**Screening crystals of three elements for a given maximum zone-centre phonon frequency without LO shift**

The task is to find, among 9 crystals of three elements, a crystal with a maximum zone-centre phonon frequency without LO shift of 1203 cm⁻¹, within 30 cm⁻¹. We calculate the maximum zone-centre phonon frequency without LO shift for one candidate after another, with MACE-MPA-0 in MACE 0.3.16.

The following table gives the mean nearest-neighbour distance for each candidate, as obtained in earlier calculations.

```
candidate	mean nearest-neighbour distance (Å)
Mn5ZnIr2 (Amm2)	2.6070
GaCo4Ru3 (P4/mmm)	2.5707
TiNbSi4 (I4/mmm)	2.5795
NbWC (P3m1)	2.1418
MgCd3O4 (P3m1)	2.1338
Si3SnO8 (R3m)	1.6372
ThGa2C (R-3m)	2.1215
EuRu4P12 (Im-3)	2.3624
HfNbO4 (P-42_1m)	2.0545
```

To choose among the candidates, we use a trend seen in earlier results for crystals of three elements: those with a larger mean nearest-neighbour distance mostly show a lower maximum zone-centre phonon frequency without LO shift.

The calculation for EuRu4P12 comes first and gives 408 cm⁻¹. The result is below the target. We therefore choose a candidate with a smaller mean nearest-neighbour distance, namely Si3SnO8 at 1.6372 Å, and obtain 1196 cm⁻¹. This crystal is the one we were looking for, so the search ends here.